Strain along [001] under uniaxial stress as a route to a target transverse strain in Ge2SnPb (Pmm2)

The question here is the strain along [001] under uniaxial stress at which Ge2SnPb (Pmm2) attains a transverse strain of 0.30 %, within 0.06 %, and it is answered by calculations with PBE in GPAW. Runs could be performed at -1.6, -0.8, +0.8 and +1.6 % and at no other settings.

At −1.6 %, the first run yields 0.60 %. Here the value was too high, and a crystal that is stretched in one direction usually shrinks across it. The next setting chosen on that basis was −0.8 %, giving 0.30 %. The result falls within the tolerance, which concluded the search.